At what pressure is the mean nearest-neighbour distance of ZnNiCu2 (P4/mmm) equal to 2.4544 Å, within 0.0030 Å? We settle this with PET-OMAD-S calculations in UPET. Only the settings 0, 4, 8 and 12 GPa can actually be computed here.

We start at 0 GPa and get 2.4999 Å. So far the result is too high. We know that pressure usually brings the atoms closer together. That points us to 4 GPa, and this run gives 2.4804 Å. Drawing a straight line through the last two results, we expect the target at about 9.3 GPa. At 8 GPa, the nearest setting we can use, the result is 2.4635 Å. From a linear estimate, the target should lie near 10.2 GPa. The closest setting available is 12 GPa, giving 2.4479 Å. So the search ends without a match. Between 8 GPa and 12 GPa the result crosses 2.4544 Å, yet both results miss the tolerance. We report 12 GPa, which gives 2.4479 Å, as the closest. A linear estimate puts the target at about 10.3 GPa.